In this exercise we look among 9 films that contain aluminium for one with an electron affinity of 3.345 eV, within 0.060 eV. The electron affinity is calculated for one candidate at a time with PBE0@PBE in GPAW 26.7.0. Before these calculations, all structures were relaxed with a different method, r2SCAN.

From earlier calculations we know the band gap of each candidate, and these values are collected in the table that follows.

| candidate | crystal structure | film | band gap (eV) |
|---|---|---|---|
| Al2GaAs3(11-20) | P3m1 | 10.1 Å | 2.10 |
| AlGaInN3(100) | P2_1 | 9.8 Å | 3.18 |
| Al2O3(11-20) | R3m | 10.6 Å | 5.93 |
| Al2BAsP2(100) | Imm2 | 9.2 Å | 2.34 |
| AlAs(110) | zinc blende | 10.0 Å | 2.09 |
| Li5AlO4(010) | Pmmn | 9.6 Å | 5.35 |
| AlGaIn2P4(010) | Cm | 10.1 Å | 2.43 |
| Ga3AlN4(010) | Cm | 4.7 Å | 3.39 |
| Al3As2P(010) | Imm2 | 6.0 Å | 1.84 |

Earlier results for films that contain aluminium show that those with a larger band gap mostly have a smaller electron affinity, and we use this to guide the choice of candidates. The calculation for Li5AlO4(010), our first candidate, yields 1.163 eV. Too low. A crystal with a smaller band gap should bring us closer, so we try AlAs(110) with 2.09 eV, which gives 4.012 eV. From the last two results, a linear estimate gives a band gap of roughly 2.85 eV. Among the candidates left, AlGaInN3(100) is nearest with 3.18 eV. The result is 3.430 eV. A straight line through the last two results puts the target at a band gap of about 3.34 eV. Nearest remaining: Ga3AlN4(010) (3.39 eV), which gives 3.327 eV. This matches the target of 3.345 eV, so the search stops after four runs.